# Screening crystals of space group Fm-3m that contain fluorine by band gap

The search covers 10 crystals of space group Fm-3m that contain fluorine and seeks a band gap of 1.85 eV, within 0.20 eV, using PBEsol in the unnamed code for one candidate after another.

The following table gives the shortest interatomic distance of each candidate from earlier calculations.

```
candidate  shortest distance (Å)
K3MoF6                     2.036
ZrVF6                      2.007
Rb2LiRhF6                  1.990
Rb3YF6                     2.151
CaZrF6                     2.010
Rb2LiTlF6                  2.080
K2NaInF6                   2.071
HfMnF6                     1.999
Cs2NaBiF6                  2.260
Rb2TlRhF6                  1.981
```

The search relies on a trend from earlier results for crystals of space group Fm-3m that contain fluorine: where the shortest interatomic distance is larger, the band gap is mostly larger as well.

Starting with CaZrF6, the search obtains 7.01 eV. Too high. A candidate with a smaller shortest interatomic distance follows, namely Rb2LiRhF6 at 1.990 Å, and yields 1.86 eV. The search ends here, after two runs, with this crystal as the answer.